This part of the report searches 10 films with (110) faces that contain tellurium for one with a surface energy of 0.54 J/m², within 0.02 J/m², and the surface energy of each candidate is calculated in turn with PBE in Quantum ESPRESSO.

Earlier calculations provide the mean nearest-neighbour distance of all the candidates, and these values are collected in the following table.

| candidate | crystal structure | film | mean nearest-neighbour distance (Å) |
|---|---|---|---|
| SrTe(110) | rock salt | 4.8 Å | 3.172 |
| HgTe(110) | zinc blende | 9.4 Å | 2.809 |
| CdTe(110) | zinc blende | 9.3 Å | 2.818 |
| ZrGeTe4(110) | Cmc2_1 | 11.5 Å | 2.751 |
| TeSe(110) | P4/mmm | 11.6 Å | 2.900 |
| Pb5TeS4(110) | C2/m | 8.2 Å | 2.765 |
| CoTe2(110) | Pa-3 | 8.9 Å | 2.517 |
| MgTe(110) | zinc blende | 9.2 Å | 2.763 |
| NbTe4(110) | P4/mcc | 18.7 Å | 2.873 |
| Sn4PbTe5(110) | I4/mmm | 12.9 Å | 3.024 |

Among films with (110) faces that contain tellurium, previous results suggest that when the mean nearest-neighbour distance is larger, the surface energy is mostly lower, so this relation was used to select candidates. The search begins with CdTe(110), for which the calculation gives 0.20 J/m². The value is below the target, so the search moves to a candidate with a smaller mean nearest-neighbour distance. This is ZrGeTe4(110), whose mean nearest-neighbour distance is 2.751 Å, and it gives 0.51 J/m². The result is too low, which points to a smaller mean nearest-neighbour distance. The next candidate is therefore CoTe2(110), with a mean nearest-neighbour distance of 2.517 Å, and it gives 0.54 J/m². Since this result lies within the tolerance, this crystal is the one being looked for, and the search was complete after three runs.